At which biaxial strain in the (100) plane does the mean nearest-neighbour distance of HfTiCN (P4/mmm) reach 2.1776 Å? We allow a tolerance of 0.0030 Å and find the answer with PBEsol calculations in VASP. Only the following settings are open to us for calculations: -2.4, -1.6, -0.8 and 0 %. Any answer must come from one of these.

We begin at 0 %. This first run gives 2.1843 Å. Let us use what we know from physics. The current value is too high, and stretching a crystal usually moves its atoms apart. That points us toward -0.8 %, and the calculation gives 2.1669 Å. Between -0.8 % and 0 % there is no further setting to try, and the target of 2.1776 Å falls between their results. Since neither lies within the tolerance, no setting matches. Of the two, 0 % comes closest, giving 2.1843 Å. Joining the two results by a straight line, we would reach the target at about -0.31 %.